Search over strain along [010] under uniaxial stress for a set mean nearest-neighbour distance of Y4BiAsO4 (C2/m)

The question is which strain along [010] under uniaxial stress brings the mean nearest-neighbour distance of Y4BiAsO4 (C2/m) to 2.4498 Å, within 0.0020 Å. Calculations with MACE-MPA-0 in MACE answer it. Runs are possible only at -4.5, -3, -1.5 and 0 %.

First setting: -3 %. Result: 2.4552 Å.
The value so far is too high. It is known that stretching a crystal usually moves its atoms apart. This points to -4.5 %. The run there gave 2.4467 Å.
No setting meets the target. The neighbouring settings -4.5 % and -3 % bracket 2.4498 Å. Neither result is within the tolerance. The closer one is -4.5 %, at 2.4467 Å. A straight line between the two reaches 2.4498 Å at about -4.0 %.